The goal is the biaxial strain in the (100) plane that brings the band gap of ScAlN2 (Pna2_1) to 2.496 eV, with a tolerance of 0.020 eV. The runs use PBEsol in the unnamed plane-wave code. The search is limited to the settings -2.25, -1.5, -0.75 and 0 %.

A first run at −2.25 % returns 2.139 eV. Because the first run already sits at an extreme setting and its value is too low, the search can only move in one direction. The next run takes −1.5 % and yields 2.258 eV.

From a linear estimate on the last two points, the target lies at about 0.00 %. The run at the nearest setting, 0 %, gives 2.495 eV. The target of 2.496 eV is met within the tolerance, so no further run is needed.